The in-plane stress of Al3In (Cu3Au type) is to be brought to -1.2 GPa, within 0.1 GPa, by varying the biaxial strain in the (111) plane. Each run is a MACE-MPA-0 calculation in MACE 0.3.16. Runs are possible only at the following settings: -1.5, -0.75, +0.75 and +1.5 %.

The search starts at +1.5 %, which gives 0.7 GPa. -0.75 % is chosen next, because the value is too high and more stretching needs more tensile stress. It gives -0.5 GPa. The last two runs give a linear estimate of about -2.06 %. At -1.5 %, the nearest available setting, the result is -1.2 GPa. The result is close enough to -1.2 GPa, and the search is complete after three runs.